# Finding the biaxial strain in the (0001) plane that gives LaPt5 (P6/mmm) a chosen in-plane stress

At which biaxial strain in the (0001) plane does the in-plane stress of LaPt5 (P6/mmm) reach -4.978 GPa, within 0.800 GPa? Calculations with SevenNet-l3i5 in SevenNet 0.13.0 answer this. Runs can be made at -3, -1.5, +1.5 and +3 % only.

A first calculation at -3 % yields -9.950 GPa. The result so far was too low. Since more stretching needs more tensile stress, the next run used -1.5 %. It gave -4.498 GPa. This is within the tolerance, and the search ended. Interpolating between the runs, exactly -4.978 GPa corresponds to about -1.63 %.